We search among 10 films that contain indium for one with a surface energy of 0.317 J/m² within 0.020 J/m², computing one candidate at a time with PBEsol in VASP.

Before the search starts, we list the mean nearest-neighbour distance of each candidate from earlier calculations.

```
candidate          crystal structure   film  mean nearest-neighbour distance (Å)
CsInSe3(100)                  P2_1/c  8.0 Å                                 2.72
CuInS2(110)                    I-42d  9.7 Å                                 2.29
Ga2InSb2P(010)                  Imm2  4.3 Å                                 2.52
In5BiSb4(100)                   Imm2  7.0 Å                                 2.83
AlGa3InP5(11-20)                 R3m  5.9 Å                                 2.36
GaIn4AsP4(010)                    Cm  6.2 Å                                 2.47
InBi(100)                     P4/nmm  9.8 Å                                 3.12
Al2Ga2InP5(11-20)                R3m  3.9 Å                                 2.31
InAgSe2(110)                   I-42d  6.4 Å                                 2.55
Sc3InN4(010)                    C2/m  6.4 Å                                 2.08
```

Among films that contain indium, a larger mean nearest-neighbour distance has mostly gone together with a lower surface energy in earlier results, and the search makes use of this.

We begin with GaIn4AsP4(010) and find 0.710 J/m².

This is too high, so we take a crystal with a larger mean nearest-neighbour distance next: CsInSe3(100), whose mean nearest-neighbour distance is 2.72 Å. It gives 0.081 J/m².

The last two results define a line that meets the target at a mean nearest-neighbour distance of roughly 2.63 Å. We choose InAgSe2(110), with 2.55 Å, and get 0.327 J/m².

The value meets the target of 0.317 J/m² within the tolerance, so this crystal is the one we want.